Selection among crystals that contain tungsten by formation energy

Which of the 15 crystals that contain tungsten has a formation energy of −0.19 eV/atom, to within 0.02 eV/atom? Calculations with PBE in VASP 6.6.1 answer this, taking one candidate at a time. Values of mean nearest-neighbour distance for the candidates, from earlier calculations:

```json
[
  {"candidate": "RuW3 (P2/m)", "mean nearest-neighbour distance (Å)": 2.706},
  {"candidate": "WP (WC type)", "mean nearest-neighbour distance (Å)": 2.468},
  {"candidate": "Ta2W3 (Fmmm)", "mean nearest-neighbour distance (Å)": 2.758},
  {"candidate": "ZrWC (P3m1)", "mean nearest-neighbour distance (Å)": 2.198},
  {"candidate": "CoNiW2Si8 (P2/m)", "mean nearest-neighbour distance (Å)": 2.335},
  {"candidate": "TaNb2AlW4 (P4/mmm)", "mean nearest-neighbour distance (Å)": 2.784},
  {"candidate": "Ag5W3 (Im-3m)", "mean nearest-neighbour distance (Å)": 2.803},
  {"candidate": "W3Mo (P4_2/mmc)", "mean nearest-neighbour distance (Å)": 2.608},
  {"candidate": "NbWMo (Fmm2)", "mean nearest-neighbour distance (Å)": 2.740},
  {"candidate": "NbW7 (Pm-3)", "mean nearest-neighbour distance (Å)": 2.624},
  {"candidate": "WN (I4/mmm)", "mean nearest-neighbour distance (Å)": 2.090},
  {"candidate": "W2MoSi5Ge (Cm)", "mean nearest-neighbour distance (Å)": 2.610},
  {"candidate": "Co3Ni3WMo (P-6m2)", "mean nearest-neighbour distance (Å)": 2.515},
  {"candidate": "NiWSi4 (C2/m)", "mean nearest-neighbour distance (Å)": 2.375},
  {"candidate": "AlNiCuW (P4mm)", "mean nearest-neighbour distance (Å)": 2.541}
]
```

In earlier results for crystals that contain tungsten, the formation energy mostly rises with the mean nearest-neighbour distance: a larger mean nearest-neighbour distance goes with a higher formation energy. The candidates are chosen accordingly.

NbW7 is calculated first. Its formation energy is 0.12 eV/atom.

The value is above the target, which calls for a smaller mean nearest-neighbour distance. NiWSi4, at 2.375 Å, gives −0.18 eV/atom.

With this result the crystal matches the target of −0.19 eV/atom within the tolerance, and the search stops.